The aim here is to find the thickness of a film with (001) faces at which the work function of Zr2HfCN2 (Immm) reaches 2.485 eV within 0.009 eV, using PBE calculations in VASP. Runs are available at 4.9, 9.8, 14.7 and 19.6 Å and at no other settings, which means the setting in question can only be one of these.

The initial run is made at 14.7 Å and gives 2.427 eV. As the result is too low and the direction of change is not yet known, the next run is placed at 4.9 Å, which yields 2.590 eV. With the target enclosed by the runs at 4.9 Å and 14.7 Å, the calculation is repeated at 9.8 Å, in between, yielding 2.486 eV. This lies within the tolerance, so the search ends here after three runs.